Finding the strain along [001] under uniaxial stress at which ZrO2 (P4_2/nmc) reaches a target minimum direct gap

We sought the strain along [001] under uniaxial stress at which the minimum direct gap of ZrO2 (P4_2/nmc) reaches 3.71 eV, within 0.02 eV, using PBEsol calculations in VASP. Within this study, runs can be made at -3, -1.5, 0, +1.5 and +3 % and at no other setting.

We started at 0 %, which gives 4.09 eV. A second run at -1.5 %, made because the first value was too high and the direction not yet known, yields 3.91 eV. The linear estimate from the last two runs is about -3.2 %. Choosing the nearest setting, -3 %, gives 3.70 eV. No further settings were tried, as this value falls within the tolerance. The search thus required three runs.